### Selecting one of the crystals that contain nickel by its density of states near the Fermi level

Which of 12 crystals that contain nickel has a density of states near the Fermi level of 0.36 states/eV per atom, within 0.05 states/eV per atom? To answer this, we calculate the density of states near the Fermi level of one candidate after another with PW91 in VASP. The table below gives the mean atomic mass of every candidate, which is known beforehand.

```
candidate  structure  mean atomic mass (u)
Ni2AgRh         P3m1                 82.04
AlNi            Pnma                 42.84
Ni4SiGe        P-6m2                 55.91
Mn6NiIr        P-6m2                 72.57
BeNiCu2       P4/mmm                 48.70
CoNi2Si6      I4/mmm                 38.31
MgNi3C         Pm-3m                 42.48
Ni3Pd         P4/mmm                 70.62
InNiSi          I4mm                 67.20
AlNi       CsCl type                 42.84
NiPdSi2       P2_1/m                 55.32
AlNi            Cmcm                 42.84
```

Earlier results for crystals that contain nickel show that those with a higher mean atomic mass mostly have a higher density of states near the Fermi level as well. This guides the choice of the next candidate. The first calculation, for InNiSi, yields a density of states near the Fermi level of 0.54 states/eV per atom. Too high a value calls for a lower mean atomic mass. The next candidate is Ni4SiGe, at 55.91 u, and it yields 0.60 states/eV per atom. The result for Ni4SiGe does not follow the expected tendency, moving away from the target. We conclude that the mean atomic mass is not all that counts and carry on. As the result is too high, we proceed to BeNiCu2, whose mean atomic mass of 48.70 u is lower. The calculation gives 0.28 states/eV per atom. A linear estimate from the last two results places the target near a mean atomic mass of 50.50 u. The closest remaining candidate is NiPdSi2, with 55.32 u. It yields 0.33 states/eV per atom. The value is within the tolerance of the target, and this crystal is the one sought.